**Selecting from crystals of two elements by density**

Of 9 crystals of two elements, one was sought with a density of 8.25 g/cm³, within 0.20 g/cm³. The density was calculated candidate by candidate, using PBE+SOC in VASP. Candidates, with their mean atomic mass already known:

```
candidate    structure  mean atomic mass (u)
GaN        zinc blende                    42
AlSn           WC type                    73
TaN          NiAs type                    97
NbAs         rock salt                    84
GdO        zinc blende                    87
NaI        zinc blende                    75
KBr          rock salt                    60
BAs        zinc blende                    43
NiSb         rock salt                    90
```

Guide for the choice: in earlier results for crystals of two elements, those with a higher mean atomic mass mostly also had a higher density.

First candidate: TaN. Its density came out as 14.80 g/cm³. Result too high. Moved to a lower mean atomic mass with KBr (60 u): 2.62 g/cm³. From a straight line through the last two points, the target lay at a mean atomic mass of about 77 u. NaI, at 75 u, was the closest match left, and it gave 2.71 g/cm³. Since the value was too low, the next candidate needed a higher mean atomic mass. NiSb, at 90 u, was run and gave 8.20 g/cm³. That matched the target of 8.25 g/cm³ within the tolerance, and the search among crystals stopped here.